# Screening of crystals of 5 elements for formation energy

Which of 12 crystals of 5 elements has a formation energy of −0.97 eV/atom, within 0.08 eV/atom? The formation energy is calculated for one candidate at a time with PBEsol in VASP.

For each candidate, the volume per atom from earlier calculations is as follows.

```
candidate       structure  volume per atom (Å³)
Sr2Pd4BiAsP2         Amm2                19.847
Cd2Cu3AgSn2Se8         C2                24.831
Sn4Pb2TeSe2S3          Cm                26.465
AlGa2InSb3As           Pm                28.619
ZrSi2Ge4SnO16          Cm                 9.765
MgZn5TeSe3S2           Pm                22.763
MgCd2Cu2HgO6           Cm                13.684
RbKY2Cd2As4            Cm                26.371
Zn6AlGa2BN8            P1                13.270
CsCdHCO3            P-6m2                15.598
In2Sn2IBrO6          Fmmm                16.418
ZrHfSnPb3O9            Pm                14.116
```

Earlier results for crystals of 5 elements show that those with a larger volume per atom mostly have a higher formation energy, which guides the choice of candidates.

The first candidate, Sr2Pd4BiAsP2, gives a formation energy of −0.76 eV/atom. To lower the result, In2Sn2IBrO6, with a smaller volume per atom of 16.418 Å³, is calculated next: −0.98 eV/atom. The search ends here, as this crystal fulfils the requirement.